# Finding a crystal with a specified density of states near the Fermi level among films with (11-20) faces

Which of 14 films with (11-20) faces reaches a density of states near the Fermi level of 0.906 states/eV per atom, within 0.030 states/eV per atom? We answer by computing candidates in turn with LDA in CP2K.

The table gives the mean nearest-neighbour distance of the candidates, taken from earlier calculations.

```
candidate,crystal structure,film,mean nearest-neighbour distance (Å)
SiGe2Pb(11-20),P3m1,6.3 Å,2.46
Al2CS(11-20),R3m,5.1 Å,1.89
Si3Ge2C(11-20),P3m1,7.2 Å,2.11
NiGe(11-20),R-3m,9.8 Å,2.35
AlBSb2(11-20),R3m,6.1 Å,2.23
Cu2AgSn(11-20),P-6m2,4.1 Å,2.47
NiTeSe(11-20),P3m1,3.7 Å,2.33
HgGeSb2(11-20),R3m,6.7 Å,2.64
VN(11-20),WC type,9.5 Å,1.97
NiTe(11-20),NiAs type,7.9 Å,2.50
CdSnAs2(11-20),R-3m,6.0 Å,2.66
CoSi2(11-20),CdI2 type,4.2 Å,2.23
LaAl2Ge2(11-20),P-3m1,6.4 Å,2.61
La2Ni2I(11-20),P-6m2,6.1 Å,2.73
```

In earlier results for films with (11-20) faces, a larger mean nearest-neighbour distance usually accompanies a higher density of states near the Fermi level. Candidates are chosen with this in mind. Si3Ge2C(11-20) is calculated first. The result is 0.203 states/eV per atom. This falls short of the target. The next candidate has a larger mean nearest-neighbour distance. We choose La2Ni2I(11-20), with 2.73 Å, which yields 1.019 states/eV per atom. By a linear estimate, the target corresponds to a mean nearest-neighbour distance of about 2.64 Å. HgGeSb2(11-20), at 2.64 Å, is the nearest remaining choice. It yields 0.593 states/eV per atom. We draw a straight line through the last two results. It places the target near a mean nearest-neighbour distance of 2.71 Å. The nearest remaining candidate, CdSnAs2(11-20) at 2.66 Å, gives 0.744 states/eV per atom. The search ends without a match. The results so far and the search rule place the wanted crystal at a mean nearest-neighbour distance between 2.66 Å and 2.73 Å. No untried candidate has a mean nearest-neighbour distance in that range. The closest result was that of La2Ni2I(11-20), at 1.019 states/eV per atom.